The lattice parameter a of BN (single layer) as a function of the share of B replaced by Al

Calculations with VASP, using PBEsol, are employed to determine the share of B replaced by Al at which the lattice parameter a of BN (single layer) equals 2.98 Å to within 0.02 Å. Calculations are, however, available only at 0, 25, 50 and 75 %, so the answer must be drawn from these settings alone.

A first calculation at 25 % produces 2.67 Å. To learn how the value responds, a second calculation is carried out at 75 %, the first having come out too low. It yields 2.97 Å. The result lies within the tolerance, so no further runs are needed.